The task is to find the biaxial strain in the (0001) plane that gives BN (P6_3/mmc) a band gap of 3.520 eV, to within 0.008 eV. The runs use PBE in CP2K 2026.2. The geometries come from an earlier relaxation with rev-vdW-DF2. Calculations are available only at the following settings: -1.5, -1, -0.5 and 0 %.

We start at -1 % and obtain 3.585 eV.
The value is above the target, but the direction is not yet known, so we try -0.5 %. This gives 3.544 eV.
A straight line through the last two runs reaches the target at about -0.21 %. The nearest available setting is 0 %, which gives 3.503 eV.
Neither -0.5 % nor 0 % gives a result within the tolerance, although the target of 3.520 eV falls between them and no setting lies in between. Of the two, 0 % comes closer, with 3.503 eV. A straight line through both results meets the target at roughly -0.21 %.